Using UPET with PET-MAD-S 1.6+D3(BJ), we determine the share of S replaced by Se at which the bulk modulus of CaS (rock salt) comes to 55.8 GPa, allowing a tolerance of 0.5 GPa. Runs are limited to 0, 25, 50, 75 and 100 %, and no intermediate settings are available.

The initial calculation at 75 % yields 53.0 GPa.

As the result is too low and the direction of change is not yet known, a second calculation follows at 50 %. It yields 55.9 GPa.

This agrees with the target of 55.8 GPa within the tolerance, and the search ends after two runs.

An interpolation between the runs places the exact value of 55.8 GPa at about 50.9 %.